Matching a wanted maximum zone-centre phonon frequency without LO shift within crystals that contain titanium

Here the goal is a maximum zone-centre phonon frequency without LO shift of 671.79 cm⁻¹, to within 20.00 cm⁻¹, among 12 crystals that contain titanium. I did the calculations one by one with SevenNet-l3i5 in SevenNet.

From earlier calculations I already had the volume per atom of each candidate:

\begin{tabular}{lr}
\hline
candidate & volume per atom (Å³) \\
\hline
Ti3NbSi4 (Pmmm) & 15.2 \\
Ti4PtSi3 (Pm) & 15.7 \\
TiNbV2O8 (Pmmm) & 11.1 \\
TiSi2SnO8 (I-4m2) & 10.5 \\
TiTa (Cmmm) & 17.6 \\
Ti4C3N (Pm-3m) & 10.1 \\
Ti3GaO6 (R3) & 10.6 \\
Ti3Co8Mo (R3m) & 12.2 \\
Ca6Ti2CoPdO12 (R32) & 12.6 \\
Mg2ZrTiO6 (P4/mmm) & 12.7 \\
NaLaTiO4 (I4mm) & 13.2 \\
Ti2Al5Co2Rh5 (P4mm) & 13.5 \\
\hline
\end{tabular}

Among crystals that contain titanium, a larger volume per atom has mostly gone with a lower maximum zone-centre phonon frequency without LO shift in earlier results. I relied on that when picking candidates. I started with Ti4PtSi3, which gives 382.11 cm⁻¹. That is too low. The next candidate has a smaller volume per atom. It is NaLaTiO4, at 13.2 Å³, and it gives 665.66 cm⁻¹. So this crystal is the answer, after two runs.